The task is to find, among 10 crystals that contain nitrogen, a crystal with a band gap of 0.7 eV within 0.1 eV. We calculate one candidate after another with LDA, using CP2K. The calculations use crystal structures that we relax beforehand with r2SCAN.

Before the search, we collect the known mean atomic mass of every candidate in a table.

```
candidate   structure  mean atomic mass (u)
ScAl3N4            Pm                    23
LaTiNO2          Pmma                    47
In2BN3         P6_3mc                    47
ScGa2InN4        Cmmm                    44
TiCr3Mo4N8       P3m1                    44
Zr3CN2          P-6m2                    52
Al3B4N7           R3m                    16
V8N          P4_2/mnm                    47
ZrSi4GeN8         I-4                    28
Zr3TiN4          Imma                    47
```

To choose the next candidate, I rely on earlier results for crystals that contain nitrogen: those with a higher mean atomic mass mostly have a smaller band gap.

The search opens with ScAl3N4, which gives 3.6 eV. With the result above the target, we turn to a higher mean atomic mass. The candidate LaTiNO2 has a mean atomic mass of 47 u and gives 0.7 eV. This matches 0.7 eV within the tolerance, so the search ends here after two runs.